### Finding a crystal with a chosen effective electron mass among crystals that contain thallium

The effective electron mass of 11 crystals that contain thallium is to be calculated with GLLB-SC in GPAW, one candidate at a time, until one meets 0.221 mₑ within 0.020 mₑ. The crystal structures used here had been relaxed beforehand with a different method, r2SCAN.

Earlier calculations provide the minimum direct gap for every candidate, as summarised below.

```
candidate          minimum direct gap (eV)
TlPbI2Br (Pmmm)                      2.664
Tl3AsSe3 (R3m)                       1.700
CsTlF3 (Fm-3m)                       3.856
Tl3Se3N (R3m)                        0.669
YTlS2 (R-3m)                         3.927
TlBiSe2 (R-3m)                       0.795
CsTlBr3 (Fm-3m)                      1.391
InTlS2 (R-3m)                        2.013
Tl3BiSe3 (R3m)                       1.982
TlBiS2 (R-3m)                        1.267
Ba2TlPCl2 (P-6m2)                    2.035
```

Since earlier results for crystals that contain thallium show a larger minimum direct gap mostly accompanying a larger effective electron mass, the search among them relied on this tendency.

The search starts with CsTlF3, for which the effective electron mass is 0.773 mₑ. The value exceeds the target, so the next candidate has a smaller minimum direct gap. This is Tl3AsSe3, with 1.700 eV, and it gives 0.373 mₑ. A straight line through the last two results puts the target at a minimum direct gap of about 0.881 eV. Of the remaining candidates, TlBiSe2 comes closest (0.795 eV), and it gives 0.155 mₑ. A linear estimate from the last two results places the target near a minimum direct gap of 1.069 eV, so we take TlBiS2, the closest remaining candidate at 1.267 eV, which yields 0.220 mₑ. Since this result lies within the tolerance, the crystal is the one sought, and no further candidates were needed.